**Finding a crystal with a given net spin moment per atom among crystals of space group Pmm2**

Using r2SCAN in VASP 6.6.1, we calculate the net spin moment per atom of 11 crystals of space group Pmm2 one at a time until we find one that reaches 1.005 μB within 0.060 μB. The crystal structures used here had been relaxed beforehand with PBEsol. Each candidate's density of states near the Fermi level is already available from earlier calculations, and the table below sets these values out.

| candidate | DOS within 0.2 eV of the Fermi level (states/eV per atom) |
|---|---|
| MnFeCo2Pd4 | 0.593 |
| BaCrTeS | 0.252 |
| CoNiSi2 | 0.240 |
| MnFeCo2Pt4 | 0.547 |
| TiFeSb2O6 | 0.121 |
| FeCoNi2 | 0.578 |
| Fe4Te3S | 0.647 |
| MnFeCo2Ni4 | 0.628 |
| MnCoNiPd | 0.496 |
| CsTiSeO | 0.159 |
| Fe3Co5 | 0.964 |

Our choice is guided by earlier results for crystals of space group Pmm2, in which a higher density of states near the Fermi level mostly went along with a larger net spin moment per atom. For the first candidate, CsTiSeO, the net spin moment per atom comes to 0.250 μB. Since the value is too low, the search turns to a higher density of states near the Fermi level, choosing MnCoNiPd (0.496 states/eV per atom). It gives 1.665 μB. A linear estimate from the last two results places the target near a density of states near the Fermi level of 0.339 states/eV per atom. Among those left, BaCrTeS comes closest with 0.252 states/eV per atom, and the calculation gives 1.000 μB. This crystal thus meets the target of 1.005 μB within the tolerance, and the search is complete after three runs.